# Mean nearest-neighbour distance of MgSnAs2 (R3m) as a function of strain along [0001] under uniaxial stress

At which strain along [0001] under uniaxial stress does the mean nearest-neighbour distance of MgSnAs2 (R3m) equal 2.6070 Å, within 0.0010 Å? PBEsol calculations in SIESTA are used to answer this. Runs are available at -3, -1.5, 0, +1.5 and +3 % and at no intermediate or further settings.

The first calculation is done at 0 % and gives 2.6010 Å.

The result so far is too low. Since stretching a crystal usually moves its atoms apart, the next run used +3 %, which gave 2.6072 Å.

At +3 %, the result of 2.6072 Å meets the target of 2.6070 Å. In total two runs were needed.

Interpolated between the calculated points, the setting for exactly 2.6070 Å is about +2.90 %.